The aim is to find the biaxial strain in the (001) plane at which the in-plane stress of Zr2SiGeS2 (P-4m2) reaches 2.6 GPa, within 0.5 GPa. Calculations with PBEsol in VASP are used to answer this. Calculations are available only at -1.6, -0.8, +0.8 and +1.6 %, so the question can be answered only for these settings.

Starting at +1.6 %, the calculation returns 4.5 GPa. Given that more stretching needs more tensile stress, and that the present value is too high, the setting −0.8 % follows. Its result is −2.5 GPa. A linear estimate based on the last two results gives about +0.95 %. At +0.8 %, the nearest available setting, the value is 2.3 GPa. Since the target of 2.6 GPa is met within the tolerance, the search stops here.